### A hunt through crystals that contain gallium for a target mean nearest-neighbour distance

Out of 11 crystals that contain gallium, which one comes to a mean nearest-neighbour distance of 2.00 Å, within 0.03 Å? We check the candidates one after another with PBE in VASP 6.6.1. Here is the known mean atomic mass for each candidate:

| candidate | structure | mean atomic mass (u) |
|---|---|---|
| GaIn4Bi5 | R3m | 157.39 |
| Ga2InSb3 | P3m1 | 103.26 |
| GaPb3PO7 | P6_3mc | 69.52 |
| Ga2In6SbAsP6 | Cm | 75.68 |
| AlGa3Sb4 | Cm | 90.40 |
| Y2Al2GaInN6 | P1 | 41.70 |
| GaIn5P6 | Pm | 69.14 |
| Al3Ga2Sb5 | R3m | 82.92 |
| AlGaIn8As4P6 | P1 | 75.04 |
| YGaN2 | R-3m | 46.66 |
| GaAl3N4 | Cm | 25.84 |

Previous results give us a rule of thumb for crystals that contain gallium. When their mean atomic mass is higher, their mean nearest-neighbour distance is mostly larger too, and this guides the choice.

1. The search begins with AlGaIn8As4P6, giving 2.53 Å.
2. The value lies above the target. A crystal with a lower mean atomic mass should help, so GaAl3N4 (25.84 u) is next, giving 1.91 Å.
3. A straight line through the last two results puts the target at a mean atomic mass of about 32.98 u. Of the crystals left, Y2Al2GaInN6 comes closest, at 41.70 u, and it gives 2.00 Å.

That settles it: this crystal is the one we were after.